For ZrTiSe4 (single layer), we search for the share of Se replaced by Te that yields a density of states near the Fermi level of 0.361 states/eV per atom within 0.010 states/eV per atom, running PBE calculations in VASP. We restrict the runs to 0, 25, 50, 75 and 100 %, and no intermediate settings are computed.

The first run, at 25 %, gives 0.267 states/eV per atom. The value lies below the target. One run alone does not reveal the direction, so we try 0 % next and obtain 0.193 states/eV per atom. The two most recent runs define a straight line that meets the target at about 57 %. The run at 50 %, the nearest available setting, gives 0.341 states/eV per atom. Still short of the target after a step in the right direction, the search proceeds to 75 % and finds 0.368 states/eV per atom. With this result inside the tolerance, the search concludes.